The search concerns CrMo3CN3 (Pm): which pressure gives a mean nearest-neighbour distance of 2.0983 Å, within 0.0005 Å? It is carried out with PBEsol in VASP. The available settings are limited to 0, 1.5, 3 and 6 GPa.

First, 0 GPa is tried, giving 2.1037 Å.

So far the result is too high. It is known that pressure usually brings the atoms closer together. The next setting was therefore 3 GPa, which gave 2.0983 Å.

This is within the tolerance of the target, and the search ends.